# Electron affinity of PbO (single layer) as a function of biaxial strain in its plane

We want the biaxial strain in its plane at which PbO (single layer) has an electron affinity of 2.032 eV, to within 0.010 eV. The runs below use r2SCAN+rVV10+SOC in the unnamed code. Keep in mind that the calculations are available at 0, +0.75, +1.5 and +3 % and at no other settings.

At +0.75 %, the result is 1.957 eV.

This falls short of the target, but the direction of change is not yet known. A run at +1.5 % gives 2.030 eV.

This falls inside the tolerance, so no further runs are needed. In total the search took two runs.